Matching a prescribed band gap within a set of crystals that contain aluminium

We seek, among 16 crystals that contain aluminium, a crystal whose band gap equals 0.87 eV to within 0.10 eV. Each candidate is computed in turn with PBE in the unnamed code.

From earlier calculations, the formation energy of every candidate is already known and is given in the following table.

```
candidate    structure  formation energy (eV/atom)
Sc4AlInN6           C2                       -1.32
Al5Sb2As2P          Cm                       -0.36
AlCoAgSb        Pmn2_1                        0.03
AlGa4Sb3AsP         Cm                       -0.23
AlGaAg2Se4        Aem2                       -0.49
AlIn3As2P2         R3m                       -0.30
LaTa2AlS8           Cm                       -1.11
Sc3Al2GaN6          R3                       -1.27
AlInO3            C2/m                       -2.24
La2ScAlO6        P-6m2                       -3.25
LiY6Al           P-6m2                        0.00
Ba2TaAlO6        Fm-3m                       -2.99
Sc4AlInN6         Cmmm                       -1.31
Al2CS              R3m                       -0.48
CaAl4O7           C2/c                       -3.03
Be2AlGa3O8          Pm                       -2.26
```

Within crystals that contain aluminium, previous results link a higher formation energy mostly to a smaller band gap. The next candidate is chosen with this in mind.

Starting with LiY6Al yields 0.00 eV. A lower formation energy is needed, and Al2CS (-0.48 eV/atom) is calculated next, returning 0.92 eV. This crystal is the one sought, and the search ends after two runs.